Finding the biaxial strain in the (001) plane that gives Si3N4 (Fd-3m) a target in-plane stress

At which biaxial strain in the (001) plane does the in-plane stress of Si3N4 (Fd-3m) reach -5.08 GPa, within 0.90 GPa? Calculations with r2SCAN in VASP answer this. Calculations are available only at the following settings: -1.5, -0.75, +0.75 and +1.5 %.

We start at -1.5 % and obtain -9.99 GPa. So far the result is too low. It is known that more stretching needs more tensile stress. The search therefore continues with +0.75 % and obtains 4.54 GPa. A straight line through the last two runs reaches the target at about -0.74 %. The nearest available setting is -0.75 %, which gives -4.84 GPa. Here the result meets the tolerance, and the search ends.